We sought which of 12 crystals of two elements has a minimum direct gap of 3.5 eV, within 0.1 eV, calculating the minimum direct gap one candidate at a time with AM05 in Elk. All calculations were carried out on structures that had been relaxed beforehand using PBEsol.

Each candidate's mean atomic mass, known in advance, is listed below.

```
candidate,structure,mean atomic mass (u)
MgS,wurtzite,28
SiO2,Fd-3m,20
AlSb,wurtzite,74
SnO2,rutile,50
CaS,rock salt,36
Y2O3,P-3m1,45
Li2O,Pn-3m,10
ZnTe,wurtzite,96
ZnO,wurtzite,41
BeSe,zinc blende,44
ZnS,wurtzite,49
SnC,P6_3mc,65
```

Earlier results for crystals of two elements show that those with a higher mean atomic mass mostly have a smaller minimum direct gap. This guides the choice among the candidates.

For the first candidate, SnC, the calculation gives 1.0 eV.

Being too low, this led us to a candidate with a lower mean atomic mass, namely MgS (28 u), for which the calculation gives 3.5 eV.

This crystal is therefore the one that was looked for, and the search ends after two runs.